Selecting among crystals of three elements by volume per atom

Goal: a volume per atom of 12.24 Å³, within 0.50 Å³, among 11 crystals of three elements. Candidates are calculated singly with PBEsol+U in VASP 6.6.1. The following table gives the known mean atomic mass for every candidate.

| candidate | structure | mean atomic mass (u) |
|---|---|---|
| ZrHf3O8 | P-42m | 63 |
| SrHfO3 | I4/mcm | 63 |
| NaGdO2 | I4_1/amd | 53 |
| Ge2TeS | P4/mmm | 76 |
| Mg2GeO4 | I-42d | 26 |
| Pb2SeS | P3m1 | 131 |
| CaBe3O4 | I-42m | 16 |
| VRuO4 | Cmmm | 36 |
| CsMgF3 | cubic perovskite | 43 |
| SrTiO3 | I4/mcm | 37 |
| ZnAl2Se4 | I-42m | 62 |

Guide for the search: in earlier results for crystals of three elements, a higher mean atomic mass mostly came with a larger volume per atom.

Starting with Pb2SeS, the volume per atom comes out as 33.11 Å³.

The result is too high. With a lower mean atomic mass of 43 u, CsMgF3 is next and gives 14.54 Å³.

A straight line through the last two results puts the target at a mean atomic mass of about 32 u. Of the remaining candidates, VRuO4 comes nearest, at 36 u, and gives 10.01 Å³.

The linear estimate from the last two results places the target near a mean atomic mass of 39 u. The closest candidate left is SrTiO3 (37 u), which yields 12.12 Å³.

This is the crystal sought. It was found after four runs.